At which strain along [1-100] under uniaxial stress does the uniaxial stress of TiCoSi (P-62m) reach -2.24 GPa, within 0.40 GPa? We answered this with calculations using PET-OMat-S in UPET. The available runs are restricted to -2, -1, +1 and +2 %, and intermediate settings were not computed.

At +1 %, the starting point, the result is 2.04 GPa.

Given that more stretching needs more tensile stress, a value that is too high points toward -1 %, and the run there gave -2.27 GPa.

The target, -2.24 GPa, is thus reached within the tolerance after two runs, and the search ends.